For GaP (R-3m), the goal is a strain normal to the plane of -0.26 % within 0.05 %, and PBEsol calculations in the unnamed code are used to find the biaxial strain in the (11-20) plane that achieves it. Because the runs could be performed only at -1, -0.5, +0.5 and +1 %, the search for the wanted value is restricted to these settings.

At +1 %, the initial run gives -0.47 %.

The value so far was too low. Because a crystal that is stretched in a plane usually gets thinner across it, the next run used +0.5 %, which gave -0.24 %. That is close enough to the target of -0.26 %, and the search is complete after two runs.